### Finding the biaxial strain in the (010) plane that gives ZrHfW2P4 (Pmm2) a chosen volume per atom

Our question: at what biaxial strain in the (010) plane does the volume per atom of ZrHfW2P4 (Pmm2) reach 15.87 Å³, within 0.02 Å³? We answer it with r2SCAN calculations in VASP 6.6.1. The available settings are -2.25, -1.5, -0.75 and 0 %. No values in between can be computed here.

We start at 0 %. The result is 16.16 Å³.
So far the value is too high. Since stretching a crystal usually gives it more volume, the search moves to -0.75 %. That run gives 16.01 Å³.
A linear estimate gives about -1.45 %. We pick -1.5 %, the closest available setting. The run gives 15.87 Å³.
This is within the tolerance, and the search ends. In total we made three runs.